At which biaxial strain in the (0001) plane does the strain normal to the plane of Zn3GeO4 (R3m) come to 0.82 %, within 0.08 %? This is determined with rev-vdW-DF2 in VASP. Runs exist for -1, -0.5, +0.5 and +1 % and for no other setting.

Starting at +0.5 %, the result is -0.41 %. Because a crystal that is stretched in a plane usually gets thinner across it, a value that is too low calls for -1 %. This gives 0.83 %. This is within tolerance of the target, and the search ends.